This memo tracks a search: for Zn3CdO4 (Cm), what biaxial strain in the (001) plane brings the volume per atom to 13.72 Å³ within 0.02 Å³? Each run uses PET-OMat-S in UPET. For this study, runs are limited to 0, +1.2, +2.4 and +3.6 %, with nothing in between.

The first run, at 0 %, gives 13.47 Å³.

So far the result is too low. We know that stretching a crystal usually gives it more volume, so that points to +2.4 % as the next setting. It gives 13.73 Å³. Good enough: it is inside the tolerance band around 13.72 Å³, so no further runs are needed.